Finding the biaxial strain in the (0001) plane that gives Tl2SnAs2S6 (P-3) the wanted volume per atom

So here's the problem: for Tl2SnAs2S6 (P-3), what biaxial strain in the (0001) plane gives a volume per atom of 25.266 Å³, to within 0.060 Å³? We'll work it out with PET-OMAD-S calculations in UPET 0.3.1. We can only run the calculation at a fixed set of settings, namely -2.4, -1.2, 0, +1.2 and +2.4 %.

Starting at 0 %, the result is 24.919 Å³. The current value is too low. It is known that stretching a crystal usually gives it more volume. Following that, the next setting is +2.4 %, with a result of 25.653 Å³. A straight line through the last two results hits the target at roughly +1.1 %. The nearest setting to that is +1.2 %, which gives 25.274 Å³. That is within the tolerance, so the search ends here, after three runs.